Adjusting biaxial strain in the (0001) plane to reach a chosen band gap in Hf2Se3S (P3m1)

This search varies the biaxial strain in the (0001) plane for Hf2Se3S (P3m1). The target band gap is 0.73 eV, within 0.03 eV. Each run is a calculation with r2SCAN+D3(BJ) in VASP 6.6.1. Runs are possible only at -3, -2, -1 and 0 %.

At 0 %, the first run gives 0.79 eV. The value from the first run is too high. That run used an extreme setting, so only one direction is left. We take -2 % next. The result is 0.46 eV. The results at -2 % and 0 % bracket the target. So -1 % is next. Result: 0.63 eV. Between -1 % and 0 % there is no further setting. The target 0.73 eV lies between their results. Neither is within the tolerance. We report 0 % as the closest, with 0.79 eV. A straight line through the two results gives about -0.4 %.

The runs are collected in the table below. The order is that of execution.

```
strain (%)  band gap (eV)
0                    0.79
-2                   0.46
-1                   0.63
```